### Screening crystals with the wurtzite structure for a chosen effective electron mass

Among 12 crystals with the wurtzite structure, find one with an effective electron mass of 0.060 mₑ (tolerance 0.008 mₑ). Calculations: HSE06 in VASP, one candidate per run.

Each candidate's band gap, from earlier calculations:

```
candidate  band gap (eV)
BP                 1.667
ZnTe               2.194
CdSe               1.566
ZnS                3.359
GaN                3.247
AlN                5.637
CdS                2.197
MgSe               3.640
GaAs               1.341
ZnO                2.473
MgS                4.530
CdTe               1.553
```

Among crystals with the wurtzite structure, those with a larger band gap have mostly had a larger effective electron mass in earlier results. That guides which candidate to try.

CdTe goes first and gives an effective electron mass of 0.100 mₑ.

Too high. A smaller band gap should help, so GaAs (1.341 eV) comes next and yields 0.064 mₑ.

So this one matches 0.060 mₑ, and the search ends here.